Here the question is at what biaxial strain in the (100) plane the mean nearest-neighbour distance of Ba2TiTaO6 (P4/mmm) comes to 2.1947 Å within 0.0010 Å, and it is answered by PET-OMat-S calculations run in UPET. At -2, -1, 0, +1 and +2 %, and at no other setting, runs could be performed.

The search begins at -2 %, where the result is 2.1643 Å. The value obtained so far is too low. Since stretching a crystal usually moves its atoms apart, the next run uses -1 %, which gives 2.1763 Å. A straight line through the last two runs reaches the target at about +0.5 %. The nearest available setting is +1 %, which gives 2.1915 Å. Moving in the same direction but further, to +2 %, yields 2.1945 Å. With this value inside the tolerance, the search is complete.